### Density of BaZrO3 (cubic perovskite) versus share of Zr replaced by Hf: search for a target value

Runs with LDA in VASP 6.6.1 determine at which share of Zr replaced by Hf the density of BaZrO3 (cubic perovskite) comes to 6.9 g/cm³, within 0.1 g/cm³. Runs can be made at 0, 25, 50 and 75 % and at no other settings.

We start at 0 % and obtain 6.4 g/cm³. With the value of the first run too low at the extreme setting, the search can proceed in one direction only. It continues with 50 %, giving 7.5 g/cm³. By linear estimate from the last two runs, the target lies at about 23 %. The run at 25 %, the nearest setting available, gives 6.9 g/cm³. This is within tolerance of the target, 6.9 g/cm³, and the search ends after three runs.